At which pressure does the density of Cu5Au5Sn2 (P2) reach 14.55 g/cm³, within 0.04 g/cm³? I answer this with HSEsol calculations in the unnamed plane-wave code. I can run calculations only at the following settings: 0, 2.5, 5, 7.5 and 10 GPa.

I start at 0 GPa and obtain 13.77 g/cm³. So far the result is too low. Because pressure raises the density, the next run used 5 GPa. It gives 14.23 g/cm³. From a straight line through the last two points, the target lies at roughly 8.5 GPa. I use 7.5 GPa and get 14.43 g/cm³. A linear estimate from the two latest runs gives about 9.0 GPa. The closest setting I can use is 10 GPa. It gives 14.63 g/cm³. The search ends without a match. Results for 7.5 GPa and 10 GPa, adjacent settings, fall on either side of 14.55 g/cm³, and both are outside the tolerance. 10 GPa comes closest at 14.63 g/cm³. Interpolating linearly between them, I estimate the target setting at about 9.0 GPa.